Screening films with (100) faces for a given minimum direct gap

Among 14 films with (100) faces, one with a minimum direct gap of 0.98 eV within 0.10 eV is sought. Each candidate is calculated separately using PBEsol in the unnamed code. The following table gives the mean nearest-neighbour distance of every candidate. These values come from earlier calculations.

```
candidate       crystal structure                     film  mean nearest-neighbour distance (Å)
GaInO3(100)                     –  13 Å, In at the surface                                 1.91
MgCdHg3S5(100)               Imm2                    6.2 Å                                 2.46
SiGeO4(100)                  P2_1                    4.3 Å                                 1.65
Cu2GeS3(100)                 Imm2                    9.4 Å                                 2.22
HfSnO4(100)                  Cmmm                    6.8 Å                                 2.00
Li3PS4(100)                 I-42m                    5.5 Å                                 2.14
AlGa4Bi5(100)                Imm2                    4.5 Å                                 2.71
Zn3Hg2Se5(100)               Imm2                    4.1 Å                                 2.41
TiCdCu2S4(100)              I-42m                   13.6 Å                                 2.26
SrCaSb(100)                I4/mmm                    4.8 Å                                 3.18
ZrGeO4(100)                  C2/m                   16.9 Å                                 1.85
SrCaTi2O6(100)              I-42m                    8.1 Å                                 1.98
Rb2SiI5Br(100)               I4mm                   15.8 Å                                 2.83
Pb3Te2S(100)               I4/mmm                    8.9 Å                                 2.93
```

Among films with (100) faces, a larger mean nearest-neighbour distance has mostly gone together with a smaller minimum direct gap in earlier results, and the choice was made accordingly. For the first candidate, ZrGeO4(100), the result is 3.64 eV. The value exceeds the target. Next is Rb2SiI5Br(100), whose mean nearest-neighbour distance is larger, at 2.83 Å. The result is 0.32 eV. From the last two results, a linear estimate gives roughly 2.64 Å for the mean nearest-neighbour distance. The candidate left that comes nearest is AlGa4Bi5(100) (2.71 Å). It gives 1.00 eV. Since the result agrees with 0.98 eV, this crystal is the one that was looked for.